Our target is an effective hole mass of 1.04 mₑ, within 0.05 mₑ, among 9 crystals of three elements. The effective hole mass is calculated one crystal at a time with TPSS in VASP.

Earlier calculations give us the minimum direct gap of every candidate, listed below.

<table>
<tr><th>candidate</th><th>structure</th><th>minimum direct gap (eV)</th></tr>
<tr><td>LiGaO2</td><td>I4_1/amd</td><td>3.73</td></tr>
<tr><td>TlGeI3</td><td>cubic perovskite</td><td>0.46</td></tr>
<tr><td>LiInO2</td><td>I4_1/amd</td><td>2.52</td></tr>
<tr><td>In2TeS2</td><td>I4_1md</td><td>1.75</td></tr>
<tr><td>TaFeSb</td><td>half-Heusler</td><td>1.57</td></tr>
<tr><td>LiAlO2</td><td>I4_1/amd</td><td>6.39</td></tr>
<tr><td>Cd3Te2Se</td><td>Imm2</td><td>0.67</td></tr>
<tr><td>GaAlP2</td><td>R3m</td><td>1.95</td></tr>
<tr><td>SrMg2Bi2</td><td>P-3m1</td><td>0.62</td></tr>
</table>

We can use a trend from earlier results. For crystals of three elements, the effective hole mass is mostly larger where the minimum direct gap is larger.

The first candidate is LiAlO2, and its effective hole mass comes out as 1.36 mₑ. Above the target, so we choose LiGaO2, whose minimum direct gap of 3.73 eV is smaller, and obtain 1.44 mₑ. This goes against the rule of thumb: LiGaO2 takes us further from the target. The minimum direct gap is only part of the story, so we keep looking. Since the result is above the target, we pick LiInO2, with a smaller minimum direct gap of 2.52 eV. Result: 1.03 mₑ. Close enough to 1.04 mₑ. This crystal is the one we were after.